# Tuning the density of states near the Fermi level of HfMoN2 (P-6m2) by thickness of a film with (11-20) faces

To determine the thickness of a film with (11-20) faces that gives HfMoN2 (P-6m2) a density of states near the Fermi level of 0.54 states/eV per atom (within 0.01 states/eV per atom), I performed calculations with PBE in CP2K. The atomic positions and cell shapes are those obtained by an earlier relaxation with PBEsol. Calculations are available only at the following settings: 4.4, 5.9, 7.3 and 8.8 Å.

A first calculation at 4.4 Å yields 0.66 states/eV per atom.

I began at one end of the range of settings, and the result there was too high. All remaining candidates lie on the opposite side, so the second run uses 7.3 Å. It gives 0.54 states/eV per atom.

This lies within the tolerance of the target, so I end the search here, after two runs.